Using SevenNet-0 in SevenNet, we calculate the mean nearest-neighbour distance of 12 crystals that contain niobium one after the other until one of them comes within 0.0200 Å of 2.9494 Å. For every candidate we already know the mean atomic mass, as listed below.

```
candidate              mean atomic mass (u)
Ca2NbSnO6 (P4/mmm)                     38.8
TaNbC (P3m1)                           95.3
NbCr2C3 (P-3m1)                        38.8
NbAg3 (Cu3Au type)                    104.1
Na2NbSbO6 (Fm-3m)                      35.7
Nb3Os (Pm-3n)                         117.2
Sr2NbRuO6 (I4/m)                       46.5
KNb2AlO6 (I-42m)                       34.8
K2LaScNb4O12 (I4/mmm)                  41.3
ZrTa2Nb2MoN6 (P-6)                     68.2
Nb2Cr2CN (P4mm)                        52.6
ZrHfTiNbSi4 (Pm)                       65.4
```

Earlier results suggest a useful rule for crystals that contain niobium: those with a higher mean atomic mass mostly have a larger mean nearest-neighbour distance. The search followed this rule.

Our first candidate, Na2NbSbO6, gives a mean nearest-neighbour distance of 2.1555 Å. Since the value is too low, the next choice is NbAg3, with a higher mean atomic mass of 104.1 u. Its result is 2.9515 Å. That matches the target of 2.9494 Å, and the search stops after two runs.